## A screen of crystals that contain calcium by minimum direct gap

This page records a search among 13 crystals that contain calcium for a minimum direct gap of 1.4 eV (tolerance 0.1 eV). Each candidate was calculated individually with PBE as implemented in CP2K 2026.2. The following table lists the formation energy of each candidate, taken from earlier calculations.

<table>
<tr><th>candidate</th><th>formation energy (eV/atom)</th></tr>
<tr><td>Ca2TaInO6 (P4/mmm)</td><td>-2.52</td></tr>
<tr><td>CaMg2HgO4 (R3m)</td><td>-2.02</td></tr>
<tr><td>BaCaTi2O6 (Imm2)</td><td>-3.09</td></tr>
<tr><td>CaTi2PbSO5 (Amm2)</td><td>-2.46</td></tr>
<tr><td>CaGaSiH (P3m1)</td><td>-0.37</td></tr>
<tr><td>Ca2OsH6 (Fm-3m)</td><td>-0.60</td></tr>
<tr><td>CaTa2O6 (Fm-3m)</td><td>-3.00</td></tr>
<tr><td>CaZr2PbO6 (Pmm2)</td><td>-2.83</td></tr>
<tr><td>CaHgPbSe3 (P-6)</td><td>-0.50</td></tr>
<tr><td>BaCaYBiO6 (F-43m)</td><td>-2.30</td></tr>
<tr><td>Ca2NbBiO6 (I4/m)</td><td>-2.30</td></tr>
<tr><td>CaZnF4 (P4/mmm)</td><td>-2.99</td></tr>
<tr><td>CaGeCS (Pmm2)</td><td>-0.08</td></tr>
</table>

The selection is guided by earlier results for crystals that contain calcium: in these, a higher formation energy mostly goes with a smaller minimum direct gap. The search begins with Ca2TaInO6, which gives 2.8 eV. The value lies above the target. Ca2OsH6, whose formation energy is higher at -0.60 eV/atom, is therefore calculated next and gives 2.7 eV. As the result exceeds the target, the search moves to a higher formation energy. The next candidate, CaGeCS (-0.08 eV/atom), yields 0.6 eV. Linear estimate from the last two points: target at a formation energy of about -0.28 eV/atom. Closest remaining candidate: CaGaSiH, at -0.37 eV/atom. Result: 1.4 eV. The result falls within the tolerance, so this crystal is the one that was looked for, and the search ends after four runs.